Goal: find the biaxial strain in the (0001) plane at which the mean nearest-neighbour distance of MgBr2 (CdI2 type) reaches 2.665 Å, within 0.001 Å. Calculations with PBE+D3(BJ) in VASP are used to answer this. Of all possible settings, only -1, -0.5, 0, +0.5 and +1 % can be used in a run.

At 0 %, the first calculation returns 2.670 Å.

Current result is too high, and stretching a crystal usually moves its atoms apart. That points to −1 %, which comes out at 2.660 Å.

A straight line through the last two runs reaches the target near −0.50 %. The nearest available setting is −0.5 %, which gives 2.665 Å.

Close enough to 2.665 Å. Done after three runs.